**Searching crystals of three elements for a given longitudinal speed of sound**

Which of 11 crystals of three elements has a longitudinal speed of sound of 5.20 km/s, within 0.20 km/s? The longitudinal speed of sound is calculated for one candidate at a time, with PET-OMat-S in UPET 0.3.1. The known values of the mean atomic mass for all candidates are as follows.

| candidate | structure | mean atomic mass (u) |
|---|---|---|
| CdHg5Se6 | Pm | 132 |
| TiTa3P4 | Pm-3m | 89 |
| Ni5PdSn2 | Pmm2 | 80 |
| MnCo2Pt | Pmm2 | 92 |
| Nb3VB4 | Pm | 47 |
| Ta3WO8 | Pmmm | 71 |
| MnCuTe2 | P4/mmm | 93 |
| ZnCdBi4 | F222 | 169 |
| WSnO5 | Cc | 55 |
| BaMnPb2 | I4/mmm | 152 |
| HfTa2C3 | Immm | 96 |

Earlier results for crystals of three elements show that those with a higher mean atomic mass mostly have a lower longitudinal speed of sound. This guides the choice of candidates.

First in line is Nb3VB4, with a calculated value of 8.58 km/s. This is too high, so a crystal with a higher mean atomic mass is tried next: CdHg5Se6, whose mean atomic mass is 132 u. It gives 2.90 km/s. Next comes HfTa2C3, whose mean atomic mass of 96 u is closest to the linear estimate of 98 u. Its result is 6.26 km/s. No match was found. The expected mean atomic mass lies between 96 u and 132 u, based on the results collected and on the rule that steered the search. None of the candidates not yet tried falls inside this interval. The one that came closest was HfTa2C3, with 6.26 km/s.